## Search over biaxial strain in the (100) plane for a wanted density of PbClF (P4/nmm)

What biaxial strain in the (100) plane brings the density of PbClF (P4/nmm) to 7.876 g/cm³, within 0.010 g/cm³? This was settled by calculations with LDA, using CP2K. Calculations are restricted to the settings -3, -2, -1 and 0 %, and no others can be run.

At 0 %, the first run gave 7.657 g/cm³. It is known that stretching a crystal usually lowers its density. With the current value too low, the search was therefore moved to −2 %, where 7.800 g/cm³ was found. The last two runs, joined by a straight line, reach the target at about −3.1 %. The run at −3 %, the nearest available setting, gave 7.871 g/cm³. With this result the target of 7.876 g/cm³ is reached within the tolerance, and the search was ended after three runs.

The runs referred to above are summarised in the following table, in the order in which they were performed.

```
strain (%)	density (g/cm³)
0	7.657
-2	7.800
-3	7.871
```